Of 13 films that contain tin, one with a minimum direct gap of 0.4 eV, within 0.1 eV, is sought. Each candidate is calculated in turn with PBE in VASP.

Mean nearest-neighbour distance of the candidates, from earlier calculations:

| candidate | crystal structure | film | mean nearest-neighbour distance (Å) |
|---|---|---|---|
| ZrSnSe4(110) | Imma | 10.9 Å | 2.6132 |
| Sn3Te2Se(11-20) | P-3m1 | 8.9 Å | 2.9002 |
| GeSn2Pb(11-20) | P3m1 | 4.6 Å | 2.7353 |
| Sn2Pb3Se3S2(11-20) | R-3m | 8.6 Å | 2.7629 |
| CaMg2Sn2S5(100) | I4/mmm | 4.0 Å | 2.5508 |
| GeSnO4(010) | P2_1/c | 7.5 Å | 1.8893 |
| MgSnAs2(110) | I-42d | 6.5 Å | 2.6118 |
| HgSnPN(11-20) | P3m1 | 7.9 Å | 2.1854 |
| SnSe(001) | rock salt | 9.0 Å | 2.9253 |
| SnSiO4(100) | P2_1 | 4.6 Å | 1.6980 |
| SnPb4Se5(11-20) | R-3m | 8.7 Å | 2.8611 |
| TiSnO4(110) | I4_1md | 7.1 Å | 1.9225 |
| PtSnSe4(110) | Imma | 10.9 Å | 2.5277 |

Among films that contain tin, a larger mean nearest-neighbour distance has mostly gone with a smaller minimum direct gap in earlier results. The choice of candidate follows this trend.

Starting with Sn3Te2Se(11-20), the minimum direct gap comes out as 0.7 eV. The result exceeds the target. Next: SnSe(001), whose mean nearest-neighbour distance is larger (2.9253 Å). Result: 0.4 eV. This meets the target of 0.4 eV, so the search ends with this crystal.